The question is which of 9 crystals of space group R3 has a band gap of 0.84 eV, within 0.07 eV. The band gap is calculated for one candidate at a time with PBE+D3 in SIESTA 5.4.2. The table below lists the formation energy of each candidate, as obtained in earlier calculations.

```json
[
  {"candidate": "MgZnSn2O6", "formation energy (eV/atom)": -1.861},
  {"candidate": "Zn6TeSeS4", "formation energy (eV/atom)": -0.708},
  {"candidate": "MgZnGe2O6", "formation energy (eV/atom)": -1.992},
  {"candidate": "Ge3Sn3N8", "formation energy (eV/atom)": 0.132},
  {"candidate": "MgZnSi2O6", "formation energy (eV/atom)": -2.612},
  {"candidate": "CdPO3", "formation energy (eV/atom)": -1.503},
  {"candidate": "ZnPO3", "formation energy (eV/atom)": -1.576},
  {"candidate": "Mg6TeSeS4", "formation energy (eV/atom)": -1.360},
  {"candidate": "ZnCdP2O6", "formation energy (eV/atom)": -1.529}
]
```

In earlier results for crystals of space group R3, the formation energies and band gaps mostly move in opposite directions: a higher formation energy goes with a smaller band gap. The search draws on this.

1. The first candidate is MgZnSi2O6, with a calculated band gap of 4.50 eV.
2. This is above the target, so a crystal with a higher formation energy is taken next. The choice is Ge3Sn3N8, whose formation energy is 0.132 eV/atom, and it gives 0.71 eV.
3. This is below the target, so a crystal with a lower formation energy is taken next. The choice is Mg6TeSeS4, whose formation energy is −1.360 eV/atom, and it gives 2.70 eV.
4. Because the result lies above the target, the choice falls on a crystal with a higher formation energy, namely Zn6TeSeS4 (−0.708 eV/atom). The calculated value is 1.57 eV.

No remaining candidate has a formation energy in the range indicated by the search, from −0.708 eV/atom to 0.132 eV/atom, and the search is therefore closed. That range follows from the results so far together with the rule applied throughout. Of the crystals computed, Ge3Sn3N8 came closest, with 0.71 eV.